Adjusting the biaxial strain in the (111) plane to reach a target Fermi velocity in Ni2AgSn (Heusler)

For Ni2AgSn (Heusler), a Fermi velocity of 6.21 ×10⁵ m/s is wanted, with a tolerance of 0.01 ×10⁵ m/s. The biaxial strain in the (111) plane is changed from run to run, and the Fermi velocity is calculated each time with PBEsol in the unnamed code. Calculations can be run only at the following settings: 0, +0.8, +1.6 and +2.4 %.

A value of 6.37 ×10⁵ m/s is found in the first run, which is made at 0 %.

The search was started at an extreme setting, and the result came out too high. Only one direction is left open. With +1.6 %, the next run yields 6.21 ×10⁵ m/s.

The result is close enough to the target, 6.21 ×10⁵ m/s, and no further runs are needed. In total, two runs were made.